Target: a band gap of 2.31 eV, within 0.09 eV, among 10 crystals that contain oxygen. Candidates are calculated sequentially with rev-vdW-DF2 in VASP.

Each candidate's formation energy has already been calculated. The values are summarised in the table below.

| candidate | formation energy (eV/atom) |
|---|---|
| YTaO4 (P-4m2) | −3.2927 |
| Ti2GePbO6 (P4mm) | −2.4477 |
| CuPb3O4 (I4mm) | −1.0577 |
| Zn3Sn5O8 (P4mm) | −1.3301 |
| ZnGe2SnO5 (P3m1) | −1.2732 |
| ZnNiO4 (Amm2) | −0.6599 |
| Sb2O3 (Pmmn) | −1.3020 |
| MgPbO2 (Amm2) | −1.7444 |
| Mg2ZnGe3O6 (Pm) | −1.6974 |
| CO2 (P4_2/mnm) | −1.3750 |

The search draws on a trend seen in earlier results for crystals that contain oxygen, where a higher formation energy mostly comes with a smaller band gap.

1. First, Ti2GePbO6 is calculated, giving 1.47 eV.
2. Too low. The next choice is YTaO4, whose formation energy of −3.2927 eV/atom is lower, and it yields 2.34 eV.

As this falls within the tolerance, the search ends with this crystal after two runs.